This search concerns InN (zinc blende). We want its longitudinal speed of sound to come to 5.69 km/s, within 0.09 km/s, by choosing the share of In replaced by Ga. Each setting is calculated with SevenNet-l3i5 in SevenNet. The runs are limited to 0, 25, 50, 75 and 100 %.

The first run is at 75 %. It gives 6.51 km/s. The value is too high. To find the direction, we try 25 %. This gives 5.70 km/s. The value lies within the tolerance. We stop after two runs.